Search over 12 crystals of four elements. Target band gap: 1.68 eV within 0.20 eV. Each candidate is a separate rSCAN calculation in GPAW.

The mean atomic mass is already known for every candidate:

| candidate | mean atomic mass (u) |
|---|---|
| Ni2AuPtSi2 (P3m1) | 94.3 |
| LuYSi2O7 (C2) | 39.3 |
| SrLi4TeC (R3m) | 36.4 |
| CuAgPdSn (Pmn2_1) | 99.1 |
| AlGaAsP (Pmm2) | 50.7 |
| Ti5NiSi2B (Amm2) | 40.6 |
| GaBPN (P3m1) | 31.4 |
| Ga4Sb2AsP (P3m1) | 78.5 |
| CoH4Cl2O2 (C2/m) | 18.4 |
| IrWMoO9 (P4mm) | 51.3 |
| MgH4Cl2O2 (C2/m) | 14.6 |
| Al4Sb2AsP (P3m1) | 57.2 |

Among crystals of four elements, a higher mean atomic mass mostly goes with a smaller band gap. This is known from earlier results. The search uses it to pick candidates. Candidate 1 is Ti5NiSi2B. The calculated band gap is 0.00 eV. The result is below the target. CoH4Cl2O2 has a lower mean atomic mass (18.4 u) and is tried next. It gives 1.55 eV. This crystal fits. The search is complete after two runs.